Among 11 crystals of space group P-6m2 that contain silver, one with a density of 4.8 g/cm³, within 0.2 g/cm³, was sought. Candidates were calculated one after another with PBEsol, using the unnamed plane-wave code.

Each candidate's mean atomic mass had been known before the search and is given here.

| candidate | mean atomic mass (u) |
|---|---|
| Al3Ag | 47 |
| AgPd2Sn | 110 |
| InCu2Ag | 87 |
| In2AgAuO4 | 75 |
| Ga2AgAuO4 | 64 |
| TiTaAg2 | 111 |
| Tl2AgAuO4 | 97 |
| AgAu2Sn | 155 |
| AlAg | 67 |
| YTlAgAuO4 | 83 |
| GaAg2Au | 121 |

In earlier results for crystals of space group P-6m2 that contain silver, those with a higher mean atomic mass tended to have a higher density. Candidates were chosen with this in mind.

InCu2Ag was calculated first. Its density was 8.4 g/cm³. A candidate with a lower mean atomic mass was needed because the result was too high. Al3Ag, with 47 u, gave 4.8 g/cm³. As this crystal met the target of 4.8 g/cm³, it was taken as the result of the search.